Goal for BeSe (zinc blende): find the share of Se replaced by S that gives a volume per atom of 15.9 Å³, to within 0.1 Å³. Runs are done in VASP 6.6.1 at the PBEsol level. Runs can be done only at 0, 37.5, 50, 87.5 and 100 %.

Run 1, at 100 %, yields 14.2 Å³. With the first run at the end of the range and the result too low, the search can only go one way. 50 % comes next and gives 15.5 Å³. A straight line through the last two runs reaches the target at about 35 %. The nearest available setting is 37.5 %, which gives 15.9 Å³. Target reached, and the search ends after three runs.